A screen of crystals that contain magnesium for a chosen effective hole mass

Among 8 crystals that contain magnesium, we look for an effective hole mass of 1.640 mₑ, allowing a tolerance of 0.050 mₑ. The effective hole mass is computed with SCAN in GPAW, one candidate at a time. Prior to these calculations, the structures were relaxed with r2SCAN. As a starting point, the table below gives the minimum direct gap of each candidate, taken from earlier calculations.

| candidate | structure | minimum direct gap (eV) |
|---|---|---|
| Mg2AlCuTe4 | I-42m | 1.8 |
| MgZrN2 | P3m1 | 3.4 |
| Mg2AlCuSe4 | I-42m | 1.9 |
| CaMg2CdS4 | Cm | 3.0 |
| CaMg2CdO4 | Cm | 2.4 |
| MgGeO2 | R-3m | 1.9 |
| MgCdSe2 | P3m1 | 1.7 |
| MgGeN2 | R-3m | 3.4 |

Earlier results for crystals that contain magnesium show a tendency for the effective hole mass to be larger when the minimum direct gap is larger. This is used to guide the selection.

Starting with Mg2AlCuTe4, we obtain an effective hole mass of 0.544 mₑ.

Since the result is too low, the next candidate should have a larger minimum direct gap. We choose CaMg2CdS4, with 3.0 eV, and obtain 1.673 mₑ.

This value agrees with the target of 1.640 mₑ within the tolerance, so this crystal is the one looked for.